# Finding a crystal with a target ionisation energy among films that contain nitrogen

Which of 9 films that contain nitrogen has an ionisation energy of 5.342 eV, within 0.050 eV? We calculate the ionisation energy one candidate at a time with PBE in Quantum ESPRESSO.

The table lists the band gap for each candidate, taken from earlier calculations.

| candidate | crystal structure | film | band gap (eV) |
|---|---|---|---|
| Sc3Al2InN6(11-20) | – | 9 Å, In at the surface | 0.50 |
| LiNO2(110) | Imm2 | 13.9 Å | 2.03 |
| AlGaPN(11-20) | P3m1 | 5.2 Å | 1.30 |
| ZnSiN2(11-20) | R-3m | 7.1 Å | 0.21 |
| In3AsPN(11-20) | P3m1 | 8.1 Å | 0.56 |
| ScAlGaN3(11-20) | P3m1 | 9.2 Å | 1.12 |
| InAlN2(100) | Pna2_1 | 14.4 Å | 0.93 |
| Sc2GaN3(10-10) | P-3m1 | 8.2 Å | 0.81 |
| B2AsN(010) | Cm | 5.6 Å | 1.18 |

Candidates are chosen using a trend seen in earlier results for films that contain nitrogen. Those with a larger band gap mostly show a higher ionisation energy.

First, LiNO2(110): the result is 6.248 eV.

This is too high, so the next candidate has a smaller band gap: AlGaPN(11-20), with 1.30 eV. It gives 5.353 eV.

This is within the tolerance, so this crystal is the one sought.